Calculations with PBEsol in the unnamed plane-wave code are used to find, among 15 films that contain silicon, one whose ionisation energy is 6.1 eV within 0.1 eV. Candidates are taken one at a time.

Previous calculations give the mean nearest-neighbour distance for each of the candidates. These values are set out in the table that follows.

```json
[
  {"candidate": "CaLi2SiO4(100)", "crystal structure": "I-42m", "film": "12.6 Å", "mean nearest-neighbour distance (Å)": 1.79},
  {"candidate": "MgSiO3(110)", "crystal structure": "Cmcm", "film": "10.3 Å", "mean nearest-neighbour distance (Å)": 1.81},
  {"candidate": "HfSi4C5(100)", "crystal structure": "I-4", "film": "14.1 Å", "mean nearest-neighbour distance (Å)": 1.88},
  {"candidate": "SiS2(110)", "crystal structure": "I-42d", "film": "11.7 Å", "mean nearest-neighbour distance (Å)": 2.09},
  {"candidate": "Sc2TiSiO7(010)", "crystal structure": "Cm", "film": "8.7 Å", "mean nearest-neighbour distance (Å)": 1.77},
  {"candidate": "Ti2Pt2SiGe(11-20)", "crystal structure": "R3m", "film": "8.3 Å", "mean nearest-neighbour distance (Å)": 2.47},
  {"candidate": "ZrSiO4(101)", "crystal structure": "I4_1/a", "film": "12.9 Å", "mean nearest-neighbour distance (Å)": 1.72},
  {"candidate": "SiC2(11-20)", "crystal structure": "P3m1", "film": "5.9 Å", "mean nearest-neighbour distance (Å)": 1.62},
  {"candidate": "SiGe6C(11-20)", "crystal structure": "P3m1", "film": "3.8 Å", "mean nearest-neighbour distance (Å)": 2.19},
  {"candidate": "SnSiO4(100)", "crystal structure": "I-4", "film": "10.5 Å", "mean nearest-neighbour distance (Å)": 1.69},
  {"candidate": "MgSiN2(11-20)", "crystal structure": "P3m1", "film": "6.2 Å", "mean nearest-neighbour distance (Å)": 1.76},
  {"candidate": "SiGeO4(010)", "crystal structure": "Cmmm", "film": "15.3 Å", "mean nearest-neighbour distance (Å)": 1.80},
  {"candidate": "SiO2(001)", "crystal structure": "P4_12_12", "film": "15.8 Å", "mean nearest-neighbour distance (Å)": 1.60},
  {"candidate": "ThSiO4(110)", "crystal structure": "I4_1/amd", "film": "12.6 Å", "mean nearest-neighbour distance (Å)": 1.76},
  {"candidate": "Si3As3N(0001)", "crystal structure": "P6_3/m", "film": "7.7 Å", "mean nearest-neighbour distance (Å)": 2.04}
]
```

Previous work on films that contain silicon shows that a larger mean nearest-neighbour distance usually goes with a lower ionisation energy. Within films that contain silicon, this serves as a guide when choosing which candidate to calculate.

Beginning with ThSiO4(110), the result is 7.1 eV.

Too high, so the search moves to a larger mean nearest-neighbour distance. HfSi4C5(100), at 1.88 Å, yields 5.1 eV.

A linear estimate based on the last two results puts the required mean nearest-neighbour distance at about 1.82 Å. The nearest candidate left is MgSiO3(110), with 1.81 Å, and the calculation gives 6.1 eV.

Being within the tolerance, this crystal satisfies the search, and no further candidates are examined.